Finding the biaxial strain in the (0001) plane at which ReMo3S8 (P-6m2) attains a chosen strain normal to the plane

I sought the biaxial strain in the (0001) plane at which the strain normal to the plane of ReMo3S8 (P-6m2) reaches −0.935 % within 0.100 %, using PBE+D3(BJ) calculations in the unnamed code. Calculations can be carried out only at the following settings: -3, -1.5, +1.5 and +3 %.

My first run used +3 % and gave a value of −1.148 %.

It is known that a crystal that is stretched in a plane usually gets thinner across it. As my value so far was too low, I moved to +1.5 %, where the calculation gave −0.634 %. Neither +1.5 % nor +3 % brought the result within the tolerance, although these adjacent settings bracket the target of −0.935 %. The best of the two is +3 %, at −1.148 %. By linear interpolation, the target would be met at approximately +2.4 %.